**Finding a crystal with a given volume per atom among crystals of space group C2/c**

The question was which of 11 crystals of space group C2/c came to a volume per atom of 11.6 Å³, within 0.2 Å³. Candidates were calculated one after the other with PBE+U in VASP.

Listed below is the mean atomic mass of each candidate, known in advance.

| candidate | mean atomic mass (u) |
|---|---|
| NaMnGe2O6 | 31.92 |
| LiMgMnF6 | 22.24 |
| BaMn2F7 | 38.02 |
| NaV2PbF9 | 38.70 |
| ZnCo4O7 | 34.43 |
| FeSiO3 | 26.39 |
| RbKMnO2 | 42.30 |
| CrPdAsO4 | 42.48 |
| MnAg4SeO6 | 55.12 |
| BaYNiF7 | 41.79 |
| MnCoSb2O6 | 45.34 |

For crystals of space group C2/c, earlier results showed mean atomic mass and volume per atom rising together: where the mean atomic mass was higher, the volume per atom was mostly larger as well. The candidates were chosen accordingly.

Started with MnAg4SeO6, which gave 13.5 Å³. Result too high. Moved to a lower mean atomic mass with MnCoSb2O6 (45.34 u): 13.6 Å³. The result for MnCoSb2O6 moved away from the target, against the rule of thumb, so the mean atomic mass was not all that counted. The search went on. Since the value was too high, the next candidate needed a lower mean atomic mass. NaV2PbF9, at 38.70 u, was run and gave 14.1 Å³. Contrary to the guide, NaV2PbF9 gave a result further from the target, which showed that the mean atomic mass was not all that counted. Search continued. To bring the value down toward the target, a lower mean atomic mass was tried: NaMnGe2O6, at 31.92 u, which gave 12.2 Å³. A straight line through the last two results put the target at a mean atomic mass of about 29.78 u. Of those left, FeSiO3 came nearest (26.39 u) and gave 11.7 Å³. That matched the target of 11.6 Å³ within the tolerance, and the search among crystals stopped here.